## A search over the strain along [010] under uniaxial stress for a target uniaxial stress of Hf3PbSe8 (Cmmm)

For Hf3PbSe8 (Cmmm), I determine with SevenNet-l3i5 calculations in SevenNet the strain along [010] under uniaxial stress at which the uniaxial stress comes to 1.12 GPa within 0.10 GPa. Calculations were feasible at -1.5, -0.75, +0.75 and +1.5 % and at no other setting.

I begin at -1.5 %, where I find -1.18 GPa. At this point my result was too low. It is known that more stretching needs more tensile stress, so the next setting I chose was -0.75 %, and it yielded -0.59 GPa. The last two runs, joined by a straight line, put the target at roughly +1.42 %. At +1.5 %, the nearest available setting, I find 1.12 GPa. This matches the target of 1.12 GPa within the tolerance, so I stopped the search after three runs.